# Minimum direct gap of MgMoN2 (P6_3/mmc) as a function of biaxial strain in the (0001) plane

PBE calculations with SIESTA locate the biaxial strain in the (0001) plane giving MgMoN2 (P6_3/mmc) a minimum direct gap of 1.81 eV (tolerance 0.01 eV). The accessible settings are restricted to -2, -1, 0, +1 and +2 %.

We begin at 0 % and obtain 1.66 eV.

This is too low, and one run does not show the direction, so a second run follows at +1 %. It gives 1.60 eV.

A straight line through the last two runs reaches the target at about -2.5 %. The nearest available setting, -2 %, gives 1.81 eV.

This meets the target of 1.81 eV within tolerance, ending the search after three runs.